### Search among crystals that contain aluminium for a target density of states near the Fermi level

This section records a search among 11 crystals that contain aluminium for one with a density of states near the Fermi level of 0.286 states/eV per atom, within 0.010 states/eV per atom. Each candidate was calculated in turn with PBE+D3(BJ) in Quantum ESPRESSO. The table below gives the known mean atomic mass of every candidate.

\begin{tabular}{lrr}
\hline
candidate & structure & mean atomic mass (u) \\
\hline
AlInTe3 & Cm & 105 \\
AlAuSeO & R3m & 80 \\
AlB3AsN3 & Pmm2 & 22 \\
AlCuBrN & R3m & 46 \\
Al2B2SbN3 & P3m1 & 30 \\
Al2PN & R-3m & 25 \\
AlB3As4 & Pmm2 & 45 \\
AlAuBrN & R3m & 79 \\
AlGaP2N4 & Pmm2 & 27 \\
AlAgTe2 & Amm2 & 98 \\
Al2SbP & R-3m & 52 \\
\hline
\end{tabular}

For crystals that contain aluminium, earlier results indicate that a higher mean atomic mass mostly goes with a higher density of states near the Fermi level, and I chose the candidates with this in mind. For the first candidate, AlB3As4, the density of states near the Fermi level is 0.057 states/eV per atom. Since the result is too low, the next candidate has a higher mean atomic mass. I chose AlAgTe2 (98 u), which gives 0.242 states/eV per atom. Too low, so I looked for a higher mean atomic mass and took AlInTe3 (105 u). The result is 0.285 states/eV per atom. So this is the crystal that the search was meant to find, reached after three runs.